Among 15 crystals of 5 elements, a crystal with a mean nearest-neighbour distance of 2.084 Å, within 0.030 Å, is sought. Candidates are calculated one after the other with PBEsol in the unnamed code.

For all candidates, the mean atomic mass is known in advance. The values are given in the following table.

```
candidate             mean atomic mass (u)
Cs2AsPH4O8 (Pm)                      31.48
Ge2BiSb3Te4Se4 (Cm)                 110.41
Y2ScCu2AgO6 (C2)                     46.14
SiGe3SnPb2C (Amm2)                   98.89
CdCu2SnSeS3 (Cm)                     66.67
KLaScTaO6 (P4mm)                     49.99
Sr2Ti2P2OF2 (I4/mmm)                 42.99
BaSrNbAlO6 (I4/mmm)                  44.08
GaAg2BSe2S2 (C2)                     64.79
CrWMoTeS12 (P4)                      52.76
Al3InSb2AsP (Cm)                     68.15
K2Ag4IBrCl4 (Pm)                     71.52
SrZrTiPbO6 (Pmm2)                    52.99
MnCuAgSiTe4 (I-4)                    95.60
ZnGaIn3CdO8 (R3m)                    51.43
```

In choosing candidates, use is made of earlier results for crystals of 5 elements, in which a larger mean nearest-neighbour distance was mostly found where the mean atomic mass was higher.

A first calculation was made for SiGe3SnPb2C, giving 2.351 Å. The last result lies above the target, which points to a crystal with a lower mean atomic mass. K2Ag4IBrCl4, at 71.52 u, produces 2.698 Å. Contrary to the rule of thumb, K2Ag4IBrCl4 gave a value further from the target, which shows that the mean atomic mass does not decide the matter alone. The search was then continued. Since the result was too high, Cs2AsPH4O8 was chosen next for its lower mean atomic mass of 31.48 u. A value of 1.479 Å was obtained. Drawing a straight line through the last two results gives a mean atomic mass of about 51.35 u for the target. Among those left, ZnGaIn3CdO8 (51.43 u) is nearest, and it yielded 2.062 Å. This crystal is therefore taken to be the one sought, and the search is concluded after four runs.